For Pd4Pt2Si2Ge (Amm2), the strain along [001] under uniaxial stress giving a uniaxial stress of -0.605 GPa within 0.100 GPa is located with SevenNet-l3i5 calculations in SevenNet. Computations were restricted to -1.6, -0.8, +0.8 and +1.6 %.

We start at +1.6 %, which gives 1.077 GPa. The result is too high. It is known that more stretching needs more tensile stress, which points to -0.8 %. The run at -0.8 % gives -0.581 GPa. This meets the target within tolerance, which ends the search.